Adjustment of biaxial strain in the (110) plane to meet a density specification for Sr2TiSnO6 (Fm-3m)

To find the biaxial strain in the (110) plane that brings the density of Sr2TiSnO6 (Fm-3m) to 5.648 g/cm³ (within 0.008 g/cm³), a series of rigid-ion Morse calculations was run in LAMMPS. Runs are available only at -0.5, 0, +0.5 and +1 %.

Starting at 0 % yields 5.709 g/cm³. So far the value is too high, and stretching a crystal usually lowers its density. On that basis +0.5 % is next. Outcome: 5.671 g/cm³.

Drawing a straight line through the last two results puts the target near +0.80 %. At +1 %, the nearest setting available, the result is 5.633 g/cm³. Since the results for +0.5 % and +1 % enclose the target of 5.648 g/cm³ and both lie outside the tolerance, no available setting works. Of the two, +1 % is closer, giving 5.633 g/cm³. A straight line between them meets the target near +0.80 %.